For TiNbSi2C4 (P3m1), we seek the biaxial strain in the (0001) plane that brings the mean nearest-neighbour distance to 1.9320 Å, allowing a deviation of 0.0010 Å. The values come from VASP 6.6.1 calculations with PBEsol. Calculations are available at -2.4, -1.6, -0.8 and 0 % and at no other settings.

The search opens with a run at 0 %, which gives 1.9384 Å.

It is known that stretching a crystal usually moves its atoms apart. Given a value that is too high, the search turns to -0.8 %, where the result is 1.9320 Å. Here the result agrees with the target of 1.9320 Å to within the tolerance, and the search closes after two runs.